A sequence of runs with PBEsol in the unnamed code is carried out to identify the share of S replaced by Se at which the density of NbS (WC type) equals 6.86 g/cm³ within 0.07 g/cm³. The settings considered here are restricted to 0, 25, 50, 75 and 100 %.

Starting at 100 %, the calculation gives 8.24 g/cm³. Since the result at the outermost setting already exceeded the target, only settings on one side were left. The calculation was then repeated with 50 %, which gave 7.55 g/cm³. From a straight line through the two most recent results, the target is expected at about 0 %. The run is made at 0 %, the nearest available setting, and gives 6.84 g/cm³. The result is therefore sufficiently close to the target of 6.86 g/cm³, and no further runs were needed.